The goal was to find, among 11 crystals that contain zinc, a crystal with a density of 6.52 g/cm³, give or take 0.10 g/cm³. Candidates were calculated one by one with SevenNet-l3i5 in SevenNet 0.13.0.

Before the search, the mean atomic mass was on hand for all candidates:

<table>
<tr><th>candidate</th><th>structure</th><th>mean atomic mass (u)</th></tr>
<tr><td>MgZnBr4</td><td>Cmmm</td><td>68</td></tr>
<tr><td>MgZnTe2</td><td>P3m1</td><td>86</td></tr>
<tr><td>CaZn2Ga2</td><td>P4/nmm</td><td>62</td></tr>
<tr><td>La4MgZnO8</td><td>Cmmm</td><td>55</td></tr>
<tr><td>ZnGeO3</td><td>R-3</td><td>37</td></tr>
<tr><td>Mg4ZnCdO6</td><td>Cm</td><td>31</td></tr>
<tr><td>MnZnTe2</td><td>P312</td><td>94</td></tr>
<tr><td>Li2ZnCdF6</td><td>R3</td><td>31</td></tr>
<tr><td>MgZnSi2O6</td><td>C2/c</td><td>24</td></tr>
<tr><td>MgScZn2</td><td>Heusler</td><td>50</td></tr>
<tr><td>Li2ZnSi3</td><td>P3m1</td><td>27</td></tr>
</table>

Among crystals that contain zinc, a higher mean atomic mass had mostly gone together with a higher density in earlier results. The search made use of this.

MgZnBr4 was calculated first. Its density came to 4.05 g/cm³. Too low, and the search moved to a higher mean atomic mass, choosing MnZnTe2 (94 u), which gave 6.45 g/cm³. That was close enough to 6.52 g/cm³, so this crystal was the one the search had been looking for. It took two runs.